# Searching crystals with the fluorite structure for a target mean nearest-neighbour distance

Which of 15 crystals with the fluorite structure has a mean nearest-neighbour distance of 3.0533 Å, within 0.0400 Å? Each candidate is calculated in turn. The calculations use PET-MAD-S 1.6+D3(BJ) in UPET 0.3.1.

Known values of the mean atomic mass for the candidates are these.

```
candidate  mean atomic mass (u)
CaBr2                     66.63
BaF2                      58.44
MgCl2                     31.74
CaF2                      26.02
ZrO2                      41.07
BaBr2                     99.05
MgF2                      20.77
SrCl2                     52.84
CaCl2                     36.99
SiO2                      20.03
BaCl2                     69.41
CdCl2                     61.10
CdBr2                     90.74
HfO2                      70.16
SrF2                      41.87
```

Among crystals with the fluorite structure, a higher mean atomic mass mostly goes with a larger mean nearest-neighbour distance. Earlier results show this. The choice of candidate follows from it.

1. First candidate: CaF2. The calculation gives 2.3521 Å.
2. That is too low. The next candidate has a higher mean atomic mass. It is CaBr2, with a mean atomic mass of 66.63 u. It gives 3.0680 Å.

This crystal is the one sought. The search ends.